# A screen of crystals of space group P3m1 for a target mean nearest-neighbour distance

Candidates are calculated one after another until one has a mean nearest-neighbour distance of 1.918 Å, within 0.020 Å. The pool holds 11 crystals of space group P3m1. The method is MACE-MPA-0 in MACE 0.3.16.

The following table lists each candidate with its mean atomic mass.

```
candidate    mean atomic mass (u)
MgHgSe2                        96
Cr2Mo2CN3                      44
AlGaTlP3                       66
TiSi3C4                        23
Al3CuPt4                      116
Si5Ge5Pb2                      76
TiTaSi2C4                      42
HfHgCO                        102
Co11Pd3                        69
TiRu6Si3Ge3                    74
Al2BSb3                        72
```

The choice of candidate follows a rule for crystals of space group P3m1. In earlier results, a higher mean atomic mass mostly came with a larger mean nearest-neighbour distance.

First, TiTaSi2C4 is calculated. It gives 1.950 Å. The value is too high. The search moves to a lower mean atomic mass. For TiSi3C4, with 23 u, the result is 1.912 Å. This is the crystal sought. The search stops after two runs.